# Searching point defects in crystals that contain bismuth for one with a wanted maximum gap near the Fermi level

You wanted to know which of the 13 point defects in crystals that contain bismuth has a maximum gap near the Fermi level of 0.94 eV, within 0.10 eV. Since the maximum gap near the Fermi level has to be calculated for one candidate at a time, I ran them one after another with r2SCAN+rVV10 in the unnamed plane-wave code.

Earlier calculations give the change in volume per atom for every candidate, and I have collected these in the following table.

```
candidate    crystal structure                      defect  change in volume (%)
Ge2BiSbTe5                 R3m  Sc-doped, cell of 36 atoms                -0.695
VFeBi             half-Heusler  Ta-doped, cell of 24 atoms                 1.079
Bi4Sb2Te8S                C2/m  Mg-doped, cell of 30 atoms                -2.198
Bi3SbTe5Se                  Cm  Ge-doped, cell of 40 atoms                -1.269
SrBi2O4                   C2/m                     12.5% S                12.815
GeBi2Te4                  R-3m                    12.5% Hg                -1.137
AgBiAsI                    R3m                     14.3% S                -1.059
Hg3Bi2S2Cl8               C2/m                      25% Pb                -0.324
BaBiO3                    C2/m                    12.5% As                -2.667
GeBi4Te7                 P-3m1   S-doped, cell of 36 atoms                -0.963
BiAs2S4                     P1  Te-doped, cell of 28 atoms                 1.775
Bi2SeO2                 I4/mmm  Ta-doped, cell of 25 atoms                 3.869
Bi3SbTe6                   R3m  Ge-doped, cell of 40 atoms                -1.732
```

Earlier results for point defects in crystals that contain bismuth show that those with a larger change in volume per atom mostly have a larger maximum gap near the Fermi level, and I used this to guide the choice.

For AgBiAsI with 14.3% S, the first one I calculated, the result was 0.39 eV.

To bring the value up, the next candidate needed a larger change in volume per atom, so I took Ta-doped VFeBi (1.079 %), which gave 0.58 eV.

The last two results, joined by a straight line, point to a change in volume per atom of about 5.130 %. Among the remaining crystals Ta-doped Bi2SeO2 is closest, with 3.869 %, and it gave 1.25 eV.

From a straight line through the last two results I estimated a change in volume per atom of about 2.578 %, and Te-doped BiAs2S4, at 1.775 %, was the closest one still untried. Its result was 0.98 eV.

That matches 0.94 eV, so this crystal is the one the search was after.